# Search over the biaxial strain in the (0001) plane for a target effective electron mass of Al3Ga5Se8 (P3m1)

Calculations with PBE+D3(BJ) in SIESTA were used to establish the biaxial strain in the (0001) plane at which Al3Ga5Se8 (P3m1) attained an effective electron mass of 0.15 mₑ, with a tolerance of 0.02 mₑ. All crystal structures had been relaxed with r2SCAN+D3(BJ) before these calculations. The grid of settings comprised -2, -1, 0, +1 and +2 % only.

Starting at 0 %, we obtained 0.56 mₑ.

Since the value was above the target and one run gave no indication of direction, a second calculation was performed at -1 %, yielding 0.58 mₑ.

The last step had moved in the wrong direction, so the next run was made on the other side, at +2 %. It gave 0.14 mₑ.

This was within the tolerance, and the search ended.

Between the runs, interpolation gave about +1.95 % as the setting for exactly 0.15 mₑ.